**How I picked one of the crystals that contain iridium for its maximum zone-centre phonon frequency without LO shift**

The question is which of 14 crystals that contain iridium has a maximum zone-centre phonon frequency without LO shift of 155 cm⁻¹, within 7 cm⁻¹. I calculated the maximum zone-centre phonon frequency without LO shift one candidate at a time with MACE-MPA-0 in MACE.

For each candidate I already had the mean atomic mass, shown in this table.

```
candidate,mean atomic mass (u)
TiAlCuIr (F-43m),82.7
Ni6PtIrSi8 (Pm),60.3
Ti2NiIrSi2 (Pmn2_1),67.1
Co2Pt5IrSi8 (Cm),94.4
TaAl2Ir (I-4m2),106.8
BaIrPbO4 (I4mm),85.8
PtIrMo6 (Pm-3),120.4
TiIrAs (half-Heusler),105.0
AlCuIr (Pmmm),94.2
Co2Ir (C2/m),103.4
Al4CoIr (Cmmm),59.8
TaAlIr2 (P4/mmm),148.1
Ni3IrSi8 (R-3m),49.4
AlCuIr (P3m1),94.2
```

I chose the next candidate using a trend from earlier results: for crystals that contain iridium, a higher mean atomic mass mostly means a lower maximum zone-centre phonon frequency without LO shift. I started with Ni6PtIrSi8, which gives 395 cm⁻¹. Since the value is too high, the next choice is PtIrMo6, whose mean atomic mass is higher at 120.4 u. The result is 155 cm⁻¹. That does it: PtIrMo6 gives 155 cm⁻¹, close enough to 155 cm⁻¹. It took two runs.